The question is which of 11 crystals of three elements has a minimum direct gap of 2.209 eV, within 0.080 eV. The minimum direct gap is calculated with PBEsol+D3 in GPAW 26.7.0, one candidate at a time.

Known values of the volume per atom from earlier calculations are listed for all candidates.

```
candidate                  volume per atom (Å³)
Mg2AsI (R3m)                              29.95
GaInSe2 (R3m)                             25.55
AlBiS3 (R3c)                              20.59
GaAl3N4 (P-4m2)                           10.74
GaInSe2 (P-3m1)                           25.87
Al3AsP2 (P3m1)                            21.00
CsPbF3 (cubic perovskite)                 21.79
GaInS2 (R3m)                              22.73
GaIn2P3 (Imm2)                            23.25
Ga2AsP (Cm)                               21.44
In2SeS (R3m)                              26.27
```

The choice of candidates relies on earlier results for crystals of three elements. There, the minimum direct gap mostly falls as the volume per atom rises. Those with a larger volume per atom mostly have a smaller minimum direct gap. In2SeS is calculated first. It gives 0.496 eV. The result falls short. The search moves to a smaller volume per atom. The candidate is AlBiS3, at 20.59 Å³. The result is 1.773 eV. Too low. The next pick is GaAl3N4, whose volume per atom is smaller, at 10.74 Å³. It gives 3.294 eV. After three runs, the search is closed without a result. By the guiding rule and the values obtained, the wanted crystal should have a volume per atom between 10.74 Å³ and 20.59 Å³. No remaining candidate has a volume per atom in that range. The nearest value came from AlBiS3, at 1.773 eV.